A target band gap among crystals of space group I-4m2

For a set of 13 crystals of space group I-4m2, the task is to find one with a band gap of 1.07 eV, within 0.07 eV. Candidates are calculated one by one with optB88-vdW in CP2K. For each candidate, the volume per atom was already available from earlier calculations:

| candidate | volume per atom (Å³) |
|---|---|
| Al2GaP3 | 20.9 |
| Sc2GeTe4 | 29.7 |
| GeSb2Se4 | 27.7 |
| AlGa2As2P | 22.9 |
| AlIn2Sb2P | 31.1 |
| Cd5TeSe4 | 31.2 |
| Al2GaAs3 | 23.7 |
| Zn2CdSeS2 | 23.3 |
| AlGa4N5 | 11.6 |
| YSc2InN4 | 12.8 |
| GeBi2Te4 | 35.3 |
| TlAuSe2 | 26.8 |
| Si5C | 16.7 |

Among crystals of space group I-4m2, a larger volume per atom has mostly come with a smaller band gap in earlier results. The search used this to decide which candidate to try. Al2GaP3 is calculated first, with a result of 1.78 eV. Since the value is too high, the next candidate is Sc2GeTe4, with a larger volume per atom of 29.7 Å³. Its result is 0.25 eV. The last two results give a linear estimate of about 25.0 Å³ for the volume per atom. Among the candidates left, Al2GaAs3 is closest with 23.7 Å³, and its result is 1.07 eV. This is within the tolerance, and the search ended after three runs with this crystal.